Determination of the pressure that yields a prescribed density in HfTa3O8 (R-3)

For HfTa3O8 (R-3), the pressure giving a density of 10.95 g/cm³ within 0.01 g/cm³ is searched for, using PBEsol as implemented in VASP. The settings considered here are restricted to 0, 1.5, 3 and 4.5 GPa.

Starting at 3 GPa, the calculation gives 11.01 g/cm³.

It is known that pressure raises the density. With the current value too high, the calculation was therefore repeated at 0 GPa, which yielded 10.89 g/cm³.

A linear estimate from the last two runs places the target near 1.5 GPa. The closest setting available is 1.5 GPa, and it yields 10.95 g/cm³.

The result is therefore sufficiently close to the target of 10.95 g/cm³, and no further runs were needed.